# Selecting from crystals that contain magnesium by volume per atom

Calculations with CHGNet 0.3.0+D3(BJ) in the chgnet package, done for one candidate at a time, are used to find which of 11 crystals that contain magnesium has a volume per atom of 9.25 Å³, within 0.90 Å³.

For each candidate, the table gives the known mean atomic mass.

| candidate | structure | mean atomic mass (u) |
|---|---|---|
| Mg2Zn3CdSe6 | P3m1 | 69.25 |
| MgTe | rock salt | 75.95 |
| Mg3Zn5O8 | Imm2 | 32.99 |
| MgTe | zinc blende | 75.95 |
| Mg2PbN2 | P-3m1 | 56.76 |
| MgZn3O4 | Cm | 35.56 |
| MgZnCl4 | C2/m | 38.58 |
| Mg2H2O3 | P-3m1 | 14.09 |
| Mg2ZnCdTe4 | P-42m | 92.10 |
| MgSiAs2 | I-42d | 50.56 |
| MgZnO2 | Pmn2_1 | 30.42 |

Earlier results for crystals that contain magnesium show that those with a higher mean atomic mass mostly also have a larger volume per atom. This guides the choice of candidates.

The first candidate is Mg2ZnCdTe4, with a volume per atom of 32.10 Å³. The next candidate, MgZnO2, has a lower mean atomic mass (30.42 u), as the last result was too high. It gives 12.02 Å³. The last two results, joined by a straight line, point to a mean atomic mass of about 21.91 u. Taking Mg2H2O3 (14.09 u), the closest remaining, gives 8.30 Å³. Search outcome: the results so far and the rule guiding the search indicate that the wanted crystal should have a mean atomic mass between 14.09 u and 30.42 u. None of the untried candidates falls in that range. The closest value found was that of Mg2H2O3, at 8.30 Å³, after three runs.